We seek, among 14 crystals of space group Pm that contain germanium, a crystal whose density of states near the Fermi level is 0.309 states/eV per atom, to within 0.008 states/eV per atom. Candidates are calculated one after another with LAK in VASP 6.6.1. A separate relaxation with PBEsol supplied the crystal structures. We know the mean atomic mass of all candidates beforehand. It is given in the table.

```
candidate    mean atomic mass (u)
Ni3PdGe4                       72
Co2Ni2Si3Ge                    49
Ti3NbSi3Ge                     49
Pd4Si3Ge                       73
Pt2Ir2Si3Ge                   116
Pt4Si3Ge                      117
Ni2Pt2Si3Ge                    83
Pd2Pt2Si3Ge                    95
SnGeSiC                        58
Ge3Sn4Pb                      112
GeSnPb3C3                     106
CoNiSiGe                       55
PdPt3Si2Ge2                   112
Ni3PdSi2Ge2                    60
```

Among crystals of space group Pm that contain germanium, a higher mean atomic mass has in earlier results mostly gone together with a lower density of states near the Fermi level. The search draws on this tendency.

For Ni2Pt2Si3Ge, the first candidate, the calculation yields 0.260 states/eV per atom.

Since the value is too low, the next candidate should have a lower mean atomic mass. For Ni3PdGe4 (72 u), the result is 0.290 states/eV per atom.

By a linear estimate from the last two results, the target corresponds to a mean atomic mass near 65 u. The closest remaining candidate is Ni3PdSi2Ge2 (60 u), which yields 0.275 states/eV per atom.

Contrary to the rule of thumb, Ni3PdSi2Ge2 takes the result further from the target. Other factors besides the mean atomic mass must play a part. We go on. The next candidate, Co2Ni2Si3Ge, has a lower mean atomic mass of 49 u, since the last result was too low. It gives 0.308 states/eV per atom.

The result falls within the tolerance around the target. This crystal is therefore the one looked for, found after four runs.